Search over pressure for VB2 (P6/mmm). Target volume per atom: 7.62 Å³ within 0.02 Å³. Each run is an r2SCAN calculation in the unnamed code. Calculations can be done for 0, 5, 10 and 15 GPa and for no other settings.

Run 1, at 0 GPa: 7.75 Å³.

Current value: too high. Since pressure lowers the volume per atom, the search moves toward 10 GPa. The run at 10 GPa gives 7.51 Å³.

The last two points on a straight line give about 5.4 GPa for the target. The run goes to 5 GPa, the nearest option, and gives 7.63 Å³.

The value is within the tolerance. The target was 7.62 Å³. Runs made: three runs.

All runs are listed below in the order they were made.

```json
[
  {"pressure (GPa)": 0, "volume per atom (Å³)": 7.75},
  {"pressure (GPa)": 10, "volume per atom (Å³)": 7.51},
  {"pressure (GPa)": 5, "volume per atom (Å³)": 7.63}
]
```